Sought: the pressure that gives TiRuBi2O6 (C2/m) a lattice parameter c of 7.83 Å ± 0.01 Å. Method: PET-OMat-S. Program: UPET 0.3.1. Calculations are available only at 0, 4, 8, 12 and 16 GPa.

Starting at 0 GPa, the value obtained is 7.90 Å.

The result is too high. The next setting, 4 GPa, was taken on the side indicated by the fact that pressure usually shortens the lattice parameters. It gave 7.83 Å.

This meets the target within the tolerance. No further runs were made.